Aim: among 9 crystals that contain tantalum, find one with a minimum direct gap of 2.5 eV, within 0.1 eV. Candidates are calculated one by one with PBE in FLEUR. Relaxation of the structures was done earlier with LDA, not with the method used here.

Already known for all candidates is the mean atomic mass:

```
candidate         structure  mean atomic mass (u)
NaTaSeS               P-6m2                    79
K2TaNbO6              Fm-3m                    45
YTaO4                 P-4m2                    56
TaPb2BiO6             Fm-3m                    90
NaTaO3     cubic perovskite                    50
TaAlGe2O6             Fm-3m                    45
LaTaO4                P-4m2                    64
Ca2TaAlO6              I4/m                    38
ScTaO4                P-4m2                    48
```

Earlier results for crystals that contain tantalum show that a higher mean atomic mass mostly goes with a smaller minimum direct gap, which guides the choice.

1. The search starts with YTaO4, which gives 3.0 eV.
2. This is too high. The next candidate should have a higher mean atomic mass. LaTaO4, at 64 u, gives 2.5 eV.

This crystal fits the target, so the search stops here.